**Locating a required band gap among crystals that contain lithium**

Find, among 12 crystals that contain lithium, one with a band gap of 3.35 eV within 0.20 eV. Each candidate is calculated in turn with PBE0 in PySCF. All crystal structures had first been relaxed with PBE.

Each candidate's mean atomic mass is available from the start:

```
candidate,structure,mean atomic mass (u)
LiAgCl2,P3m1,46.4
Li2HgI4,P-42m,103.2
LiCuHgI4,P222,111.2
BaLiP,P-6m2,58.4
LiCuCl2,P3m1,35.3
LiBr,NiAs type,43.4
Li2S,antifluorite,15.3
Li3Bi,P6_3/mmc,57.4
Li2O,antifluorite,10.0
LiAuCl2,P3m1,68.7
BaLiBi,P-6m2,117.8
LiSbTeSe,P3m1,83.8
```

Earlier results for crystals that contain lithium show that a higher mean atomic mass mostly goes with a smaller band gap. This guides the choice.

1. First, LiBr. Its band gap comes out as 6.74 eV.
2. To bring the value down, we choose a higher mean atomic mass. Li2HgI4 has 103.2 u and gives 3.24 eV.

Its value matches 3.35 eV within the tolerance, so this is the crystal looked for.